### Finding the biaxial strain in its plane at which Ge3SnSe4 (single layer) reaches a target minimum direct gap

Target: a minimum direct gap of 1.105 eV for Ge3SnSe4 (single layer), with a tolerance of 0.010 eV. We vary the biaxial strain in its plane and calculate each case with PBE in GPAW with local orbitals. The available runs are at -1.6, -0.8, 0, +0.8 and +1.6 % only.

Run one, at +1.6 %: 1.259 eV. The first run used an end of the available range and gave a value above the target. Only settings on one side remain, so +0.8 % is run next. It gives 1.230 eV. Good direction, not there yet. Going further to −0.8 % gives 1.111 eV. That lands within the tolerance around the target 1.105 eV, and we stop.